**Tuning the density of HfO2 (P2_1/c) by strain along [010] under uniaxial stress**

The question is at which strain along [010] under uniaxial stress the density of HfO2 (P2_1/c) reaches 9.999 g/cm³, within 0.007 g/cm³. Calculations with PBE in VASP answer it. Runs are available only at -3, -1.5, 0, +1.5 and +3 %.

At 0 %, the first run gives 9.984 g/cm³.

The last result was too low. The next setting was chosen on the side indicated by a known effect. That effect is that stretching a crystal usually lowers its density. With -3 %, the value is 10.066 g/cm³.

The results at -3 % and 0 % bracket the target. So -1.5 %, which lies between them, is next. It gives 10.019 g/cm³.

The result for -1.5 % lies on one side of 9.999 g/cm³, and the result for 0 % lies on the other. No setting lies between -1.5 % and 0 %. Neither result is close enough. The nearer result belongs to 0 % and is 9.984 g/cm³. A linear estimate for the target setting is about -0.6 %.